Target: a lattice parameter c of 10.4897 Å for HgSnPb2 (Cm), within 0.0100 Å. The setting varied is pressure, and each run uses PBEsol in SIESTA. Only the following settings can be calculated: 0, 1.5, 3, 4.5 and 6 GPa.

At 6 GPa, the first result is 10.4580 Å. Current value: too low. As pressure usually shortens the lattice parameters, the search turns to 4.5 GPa, which returns 10.5159 Å. No available setting gives 10.4897 Å within the tolerance. The neighbouring settings 4.5 GPa and 6 GPa bracket it, and 4.5 GPa is the closer, with 10.5159 Å. On a straight line between them, the target is reached at about 5.2 GPa.